**Crystals that contain sulfur: screening by longitudinal speed of sound**

Which of these 14 crystals that contain sulfur reaches a longitudinal speed of sound of 3.976 km/s within 0.090 km/s? Running them in turn with r2SCAN in VASP 6.6.1.

The table lists the mean nearest-neighbour distance for each candidate. These values come from earlier calculations.

\begin{tabular}{lr}
\hline
candidate & mean nearest-neighbour distance (Å) \\
\hline
Hg2TeS (I-42d) & 2.652 \\
Cd6Se5S (R3) & 2.613 \\
CdHgSeS (Pmm2) & 2.588 \\
PtS (rock salt) & 2.510 \\
GaInAg2S4 (I-42m) & 2.383 \\
Cd4TeSe2S (P-42m) & 2.630 \\
ScCdPS (R3m) & 2.503 \\
Cd4Te2SeS (Pm) & 2.652 \\
W2S5O (I4/mmm) & 2.177 \\
MgCd3Se2S2 (R3m) & 2.563 \\
SnPb3S4 (Cmmm) & 2.952 \\
BaS2 (C2/c) & 2.459 \\
Pb2TeS (P4/mmm) & 3.144 \\
TiS2 (Fd-3m) & 2.427 \\
\hline
\end{tabular}

Earlier results on crystals that contain sulfur: as the mean nearest-neighbour distance rises, the longitudinal speed of sound mostly falls. A larger mean nearest-neighbour distance usually means a lower longitudinal speed of sound. This guides which candidate to try. Started with TiS2. Got 5.606 km/s. Over target, so larger mean nearest-neighbour distance next. Candidate SnPb3S4, mean nearest-neighbour distance 2.952 Å. Result: 3.837 km/s. Under target, so smaller mean nearest-neighbour distance next. Candidate Hg2TeS, mean nearest-neighbour distance 2.652 Å. Result: 2.962 km/s. Wrong direction with Hg2TeS, despite its mean nearest-neighbour distance. Keep searching. Under target, so smaller mean nearest-neighbour distance next. Candidate BaS2, mean nearest-neighbour distance 2.459 Å. Result: 3.913 km/s. This is the crystal we were looking for. The search ends.